# PtSn4 (Ccce): finding the biaxial strain in the (001) plane that gives the wanted density

This search looks for the biaxial strain in the (001) plane giving PtSn4 (Ccce) a density of 10.236 g/cm³, with a tolerance of 0.020 g/cm³. Each run is an LDA calculation in Quantum ESPRESSO. The set-up allows -3.6, -2.4, -1.2 and 0 % only, so any answer has to come from one of these.

We begin at −2.4 %, which gives 10.055 g/cm³.

Because stretching a crystal usually lowers its density, and the current value is too low, −3.6 % is the setting to try next. It gives 10.230 g/cm³. This meets the target of 10.236 g/cm³ to within the tolerance, and the search ends.